The task was to find the biaxial strain in the (010) plane at which the mean nearest-neighbour distance of Ga2O3 (C2/m) reached 1.8964 Å, within 0.0005 Å. This was answered with calculations using PET-OMat-S in UPET 0.3.1. Runs could be carried out only at 0, +0.5, +1 and +1.5 %.

Starting at 0 %, the calculation returned 1.8893 Å.
The next setting followed from physics: stretching a crystal usually moves its atoms apart. As the value was too low, we ran +0.5 %, which gave 1.8931 Å.
A linear estimate from the last two runs put the target at about +0.93 %, so we ran at +1 %, the closest setting available. It gave 1.8962 Å.
This met the requirement, and no further runs were made.